This section records a search among 10 crystals that contain gallium for one with a minimum direct gap of 1.1 eV, with a tolerance of 0.1 eV. Candidates are calculated one after another with PBE using CP2K.

The table below gives the volume per atom of each candidate, taken from earlier calculations.

```
candidate    structure  volume per atom (Å³)
Ga3InN4           P3m1                 12.97
LiGaO2            R-3m                  9.30
GaInN2           I-42d                 13.94
LuGaIn2O6        P-6m2                 13.38
AlGa3InN5         Imm2                 12.42
GaCuS2             R3m                 18.04
ScAlGa2N4        P-42m                 12.21
GaAl3N4           R-3m                  8.76
Al2Ga3As3P2       Imm2                 22.59
Al3GaSb4          Amm2                 30.28
```

In earlier results for crystals that contain gallium, a smaller minimum direct gap was mostly found where the volume per atom was larger. This relation, limited to crystals that contain gallium, is used to select candidates.

The first candidate is GaAl3N4, with a minimum direct gap of 3.6 eV. Since the result exceeds the target, Al2Ga3As3P2 is chosen next for its larger volume per atom of 22.59 Å³. Its value is 1.2 eV. The search therefore ends here, after two runs, with this crystal as the answer.